The question is at which biaxial strain in the (0001) plane the mean nearest-neighbour distance of ZnGeO3 (R-3) reaches 1.8916 Å, within 0.0020 Å. It is answered by calculations with PBEsol in the unnamed plane-wave code. At settings other than -2.4, -1.2, 0, +1.2 and +2.4 %, no runs could be done.

The search begins at +2.4 %, where the result is 1.9282 Å. It is known that stretching a crystal usually moves its atoms apart. With the current value too high, the search therefore moves to 0 %, where the result is 1.9031 Å.

Drawing a straight line through the two most recent results gives an estimate of about -1.1 %. At the nearest available setting, -1.2 %, the value is 1.8917 Å. The deviation from the target is now within the tolerance, and the search is concluded.